The question is which of 9 crystals of space group Cmmm has a longitudinal speed of sound equal to 5.85 km/s to within 0.07 km/s. Candidates are calculated one after another with PET-OMat-S, using UPET. The volume per atom of each candidate, known from earlier calculations, is listed below.

| candidate | volume per atom (Å³) |
|---|---|
| Hf3VO8 | 10.499 |
| NaCoF4 | 13.145 |
| AlRe2B2 | 10.762 |
| FeCoNi2 | 11.023 |
| FeCoPd2 | 13.557 |
| CoCu3 | 11.549 |
| MnPd7 | 15.159 |
| LaCuPt4 | 18.332 |
| FeCoPt2 | 13.755 |

Earlier results for crystals of space group Cmmm show that those with a larger volume per atom mostly have a lower longitudinal speed of sound. This guides the choice of candidates.

1. For FeCoPd2, the first crystal calculated, the longitudinal speed of sound comes out as 4.80 km/s.
2. The value is too low. Hf3VO8, with its smaller volume per atom of 10.499 Å³, is calculated next and yields 6.51 km/s.
3. The two most recent results, on a straight line, reach the target at a volume per atom of approximately 11.679 Å³. Calculated next: CoCu3 (11.549 Å³), with 5.10 km/s.
4. From a linear estimate, the target corresponds to a volume per atom near 10.990 Å³. FeCoNi2, with 11.023 Å³, is the nearest remaining choice and gives 5.78 km/s.

The result agrees with the target of 5.85 km/s within the tolerance. This crystal is therefore the one sought, found after four runs.